Screening crystals of space group Cm that contain selenium for a chosen minimum direct gap

The task: among 8 crystals of space group Cm that contain selenium, find one with a minimum direct gap of 0.177 eV, give or take 0.040 eV. Each candidate is calculated separately with vdW-DF-cx, using VASP. The structures used here were relaxed beforehand with PBE+D3(BJ).

The candidates and their known mean atomic mass are as follows.

```
candidate	mean atomic mass (u)
In3Se2S	89.1
W2MoSe3S3	88.5
W2Mo2Se7S	95.4
Mo3SeS5	58.6
W2SeS3	90.5
GaIn3Te2Se2	103.4
PtSn2Se4S2	90.3
Sc2BiSbTe2Se4	99.2
```

For crystals of space group Cm that contain selenium, earlier results show the mean atomic mass and the minimum direct gap mostly moving in opposite directions, so a higher mean atomic mass suggests a smaller minimum direct gap. That guides our choice.

As a first try we take Mo3SeS5. The calculated minimum direct gap is 0.972 eV.

Too high a result points to a higher mean atomic mass, and W2MoSe3S3, at 88.5 u, is calculated next, yielding 1.515 eV.

So W2MoSe3S3 did not behave as the rule of thumb predicts. The mean atomic mass does not tell the whole story, but we continue the search. Since the result exceeds the target, the next candidate has a higher mean atomic mass. This is GaIn3Te2Se2 (103.4 u), which gives 0.173 eV.

So this crystal is the one we were looking for.